Searching crystals of space group R-3m for a target degree of spin polarisation near the Fermi level

We want to find, among 12 crystals of space group R-3m, one with a degree of spin polarisation near the Fermi level of 54.1 %, give or take 2.0 %. Candidates are calculated one after another with LDA (VWN) in FLEUR. The crystal structures were relaxed beforehand with PBE. The mean atomic mass of all candidates is already available, as shown in the following table.

```
candidate  mean atomic mass (u)
KTiS2                      37.8
NdY                       116.6
FeNi                       57.3
AlCo                       43.0
Lu2Al3Fe                   81.1
MnPd                       80.7
CoPd                       82.7
La2Al3Fe                   69.1
CoRh                       80.9
FePd                       81.1
Y2Al3Fe                    52.4
NiPt                      126.9
```

In earlier work on crystals of space group R-3m, the degree of spin polarisation near the Fermi level has generally been higher where the mean atomic mass is higher, so we pick candidates with that in mind.

For CoPd, the first candidate, the calculated degree of spin polarisation near the Fermi level is 75.5 %.

Since the value is too high, a crystal with a lower mean atomic mass comes next. That is FeNi, at 57.3 u, and it yields 53.0 %.

This is the crystal we were looking for, so the search ends here.